For TiN (rock salt), the density depends on the biaxial strain in the (110) plane. We look for the setting that gives 5.25 g/cm³, within 0.01 g/cm³, using PBE in VASP. The available settings are limited to -1.5, -0.75, 0, +0.75 and +1.5 %. Other settings cannot be computed.

The first run, at 0 %, gives 5.36 g/cm³. Here the result is too high. Since stretching a crystal usually lowers its density, we can tell where to look rather than guess. The next run uses +1.5 %, and it yields 5.25 g/cm³. That value is near enough to the target, so we stop after two runs.